This search looks for an ionisation energy of 4.651 eV, within 0.100 eV, among 13 films that contain tin. Each candidate is calculated in turn, using PBE in VASP.

For each candidate, the band gap is known from earlier calculations. The table shows these values.

```
candidate,crystal structure,film,band gap (eV)
CsKSnCl6(110),F-43m,3.7 Å,2.97
Si2Sn(110),Imma,"7.7 Å, H-capped",1.52
Tl2SnCl6(111),Fm-3m,11.9 Å,2.63
SnSiO4(100),Pmn2_1,7.5 Å,0.46
Sn4PbSe5(100),I4/mmm,4.3 Å,1.24
GeSn4C3(11-20),R3m,3.8 Å,0.62
SnPb2S3(110),I4/mmm,6.0 Å,1.44
SnPbTeS(11-20),R3m,11.0 Å,0.52
Ge5Sn(11-20),P3m1,"6.3 Å, H-capped",0.94
SnTe(001),rock salt,12.8 Å,0.52
Si2SnC3(100),Imm2,6.5 Å,0.44
GeSn2C(11-20),R3m,6.0 Å,0.17
Sr2ZrSnO6(100),I4/m,8.7 Å,2.52
```

For films that contain tin, earlier results link the two properties. Those with a larger band gap mostly have a higher ionisation energy. The next candidate is chosen on this basis.

The first candidate is Sn4PbSe5(100). Its ionisation energy comes out as 4.760 eV.

Too high. We pick a candidate with a smaller band gap, Ge5Sn(11-20) (0.94 eV). The result is 4.663 eV.

The search is complete. This is the crystal it was looking for.